Target: a surface energy of 0.48 J/m², within 0.02 J/m², among 10 films that contain zinc. Each candidate is calculated in turn with SevenNet-0 in SevenNet.

Earlier calculations give the mean nearest-neighbour distance of each candidate, listed below.

```json
[
  {"candidate": "ZnBe3O4(110)", "crystal structure": "Amm2", "film": "6.4 Å", "mean nearest-neighbour distance (Å)": 1.6072},
  {"candidate": "Zn2SiO4(110)", "crystal structure": "I-42d", "film": "12.4 Å", "mean nearest-neighbour distance (Å)": 1.7309},
  {"candidate": "Zn2Al5(100)", "crystal structure": "C2/m", "film": "4.7 Å", "mean nearest-neighbour distance (Å)": 2.6903},
  {"candidate": "ZnSiO3(100)", "crystal structure": "C2/m", "film": "11.8 Å", "mean nearest-neighbour distance (Å)": 1.8255},
  {"candidate": "Zn2TeSe(11-20)", "crystal structure": "P3m1", "film": "8.4 Å", "mean nearest-neighbour distance (Å)": 2.4879},
  {"candidate": "ZnBeO2(110)", "crystal structure": "I-42d", "film": "6.1 Å", "mean nearest-neighbour distance (Å)": 1.6781},
  {"candidate": "MgZnNF(11-20)", "crystal structure": "P-6m2", "film": "3.5 Å", "mean nearest-neighbour distance (Å)": 1.9056},
  {"candidate": "ZnSiP2(110)", "crystal structure": "I-42d", "film": "17.2 Å", "mean nearest-neighbour distance (Å)": 2.2746},
  {"candidate": "Zn2GeSnAs4(100)", "crystal structure": "I-4", "film": "14.4 Å", "mean nearest-neighbour distance (Å)": 2.4956},
  {"candidate": "MgZn3S4(100)", "crystal structure": "Pmn2_1", "film": "7.7 Å", "mean nearest-neighbour distance (Å)": 2.3160}
]
```

For films that contain zinc, earlier results show that a larger mean nearest-neighbour distance mostly goes with a lower surface energy, and the choice of candidates follows this.

Zn2SiO4(110) comes first and gives 0.82 J/m².

Too high, so we move to a larger mean nearest-neighbour distance: ZnSiP2(110), with 2.2746 Å, gives 0.63 J/m².

This is too high, so a crystal with a larger mean nearest-neighbour distance is next: Zn2TeSe(11-20), at 2.4879 Å. It gives 0.18 J/m².

A straight line through the last two results puts the target at a mean nearest-neighbour distance of about 2.3457 Å. Of those left, MgZn3S4(100) comes nearest (2.3160 Å) and gives 0.46 J/m².

This crystal satisfies the target within tolerance and is the one sought.